For Cu3Sn (Pmmn), the aim is to find the pressure at which the lattice parameter a comes to 4.33 Å within 0.01 Å. Calculations with MACE-MPA-0, carried out in MACE, settle the matter. It should be kept in mind that the available settings are restricted to 0, 3, 6 and 9 GPa, and no calculation can be performed between or beyond them.

At 0 GPa, the starting point, the result is 4.40 Å. It is known that pressure usually shortens the lattice parameters. With the current value too high, this fixes the side on which the search must continue, and the run with 3 GPa returned 4.37 Å. A linear estimate from the last two results places the target at about 7.0 GPa, so the next run is made at 6 GPa, the closest setting available, and gives 4.34 Å. The result falls within the tolerance of the target, and the search is complete after three runs.